We sought which of 11 films that contain arsenic has a work function of 4.91 eV, within 0.04 eV, calculating the work function one candidate at a time with LDA in Quantum ESPRESSO. From earlier calculations, the mean nearest-neighbour distance is available for all candidates. These values are listed below.

```
candidate         crystal structure    film  mean nearest-neighbour distance (Å)
CrCoAs(100)                  P4/nmm   5.3 Å                                 2.35
TaAs(100)                    I4_1md   5.1 Å                                 2.54
Sn2AsI(11-20)                  R-3m   6.4 Å                                 2.88
SbAs(11-20)                     R3m   4.0 Å                                 2.67
PdAs2(001)                     C2/c  13.3 Å                                 2.42
Al4InSbAs4(010)                Imm2   6.2 Å                                 2.48
YVAs4(100)                   Pmn2_1   3.5 Å                                 2.50
SrPtAs(11-20)              P6_3/mmc   6.3 Å                                 2.64
AlB3As2P2(11-20)                R3m   5.1 Å                                 1.99
WAs(110)                     I4_1md   3.5 Å                                 2.47
ZnSiAsP(11-20)                  R3m   5.7 Å                                 2.25
```

In earlier results for films that contain arsenic, crystals with a larger mean nearest-neighbour distance mostly had a smaller work function, which guides the selection here.

We began with Sn2AsI(11-20), whose work function comes out as 4.56 eV.

Being too low, this led us to a candidate with a smaller mean nearest-neighbour distance, namely SrPtAs(11-20) (2.64 Å), for which the calculation gives 3.93 eV.

The value for SrPtAs(11-20) departs further from the target, against the expected trend, so the mean nearest-neighbour distance is evidently not the only factor. As the result is too low, ZnSiAsP(11-20) was taken next because of its smaller mean nearest-neighbour distance, 2.25 Å, and it gives 5.47 eV.

A linear estimate from the last two results places the target near a mean nearest-neighbour distance of 2.39 Å. The closest remaining candidate is PdAs2(001), with 2.42 Å. It gives 4.91 eV.

This crystal is therefore the one that was looked for, and the search ends after four runs.